Among 16 films that contain nickel, we seek one whose ionisation energy equals 6.22 eV within 0.20 eV, evaluating the candidates one after another with PBEsol in the unnamed code. The table below gives the mean nearest-neighbour distance of each candidate, taken from earlier calculations.

```json
[
  {"candidate": "BaNiF6(11-20)", "crystal structure": "R-3m", "film": "7.3 Å", "mean nearest-neighbour distance (Å)": 1.8966},
  {"candidate": "CsNiCl3(11-20)", "crystal structure": "P6_3/mmc", "film": "10.6 Å", "mean nearest-neighbour distance (Å)": 2.5572},
  {"candidate": "TiNiO3(0001)", "crystal structure": "R-3", "film": "9.0 Å", "mean nearest-neighbour distance (Å)": 1.8690},
  {"candidate": "BaY2NiO5(100)", "crystal structure": "Immm", "film": "3.7 Å", "mean nearest-neighbour distance (Å)": 2.1489},
  {"candidate": "MgNiO3(0001)", "crystal structure": "R-3", "film": "13.5 Å", "mean nearest-neighbour distance (Å)": 1.8814},
  {"candidate": "NiWO4(001)", "crystal structure": "P2/c", "film": "7.3 Å", "mean nearest-neighbour distance (Å)": 1.8432},
  {"candidate": "SrNiO3(10-10)", "crystal structure": "P6_3mc", "film": "4.6 Å", "mean nearest-neighbour distance (Å)": 1.9902},
  {"candidate": "NiP2(001)", "crystal structure": "Pa-3", "film": "5.4 Å", "mean nearest-neighbour distance (Å)": 2.1343},
  {"candidate": "ScNiSb(110)", "crystal structure": "half-Heusler", "film": "14.9 Å", "mean nearest-neighbour distance (Å)": 2.5543},
  {"candidate": "LaNiBi(110)", "crystal structure": "half-Heusler", "film": "11.7 Å", "mean nearest-neighbour distance (Å)": 2.6959},
  {"candidate": "SrNiO2(001)", "crystal structure": "Cmcm", "film": "7.4 Å", "mean nearest-neighbour distance (Å)": 2.0012},
  {"candidate": "Y2ZnNiO6(11-20)", "crystal structure": "R-3", "film": "8.1 Å", "mean nearest-neighbour distance (Å)": 1.9398},
  {"candidate": "TiNiGe(110)", "crystal structure": "half-Heusler", "film": "11.9 Å", "mean nearest-neighbour distance (Å)": 2.3762},
  {"candidate": "Na2LiNi3O6(001)", "crystal structure": "P-1", "film": "6.2 Å", "mean nearest-neighbour distance (Å)": 1.9664},
  {"candidate": "MnNiF6(11-20)", "crystal structure": "R-3", "film": "4.9 Å", "mean nearest-neighbour distance (Å)": 1.7934},
  {"candidate": "NbNiO4(001)", "crystal structure": "P2/c", "film": "7.5 Å", "mean nearest-neighbour distance (Å)": 1.8497}
]
```

Since earlier results for films that contain nickel show a larger mean nearest-neighbour distance mostly accompanying a lower ionisation energy, the search among them relied on this tendency. The first candidate is NbNiO4(001), whose ionisation energy comes out as 6.98 eV. This is too high, so a crystal with a larger mean nearest-neighbour distance comes next: Na2LiNi3O6(001), whose mean nearest-neighbour distance is 1.9664 Å. It gives 3.44 eV. A linear estimate from the last two results places the target near a mean nearest-neighbour distance of 1.8748 Å, so we take TiNiO3(0001), the closest remaining candidate at 1.8690 Å, which yields 6.95 eV. Following a linear estimate of about 1.8893 Å for the mean nearest-neighbour distance, we choose BaNiF6(11-20), the closest remaining candidate at 1.8966 Å, and obtain 8.43 eV. The result for BaNiF6(11-20) moved away from the target, against the rule of thumb, so the mean nearest-neighbour distance is not all that counts. The search continues. To bring the result down, we choose a crystal with a larger mean nearest-neighbour distance, Y2ZnNiO6(11-20) at 1.9398 Å, which gives 6.21 eV. Its value matches the target of 6.22 eV within the tolerance, so this crystal is the one the search was looking for.